# Tuning the mean nearest-neighbour distance of Zr3VC4 (Pm-3m) by biaxial strain in the (110) plane

This section locates, by PBEsol calculations in Quantum ESPRESSO, the biaxial strain in the (110) plane for which the mean nearest-neighbour distance of Zr3VC4 (Pm-3m) equals 2.2887 Å within 0.0020 Å. Calculations are available only at -2, -1, 0, +1 and +2 %.

The first run, at 0 %, gives 2.2766 Å.

The value so far is too low. Since stretching a crystal usually moves its atoms apart, the next run used +2 %, which gave 2.2877 Å. This result lies within the tolerance, which ends the search after two runs.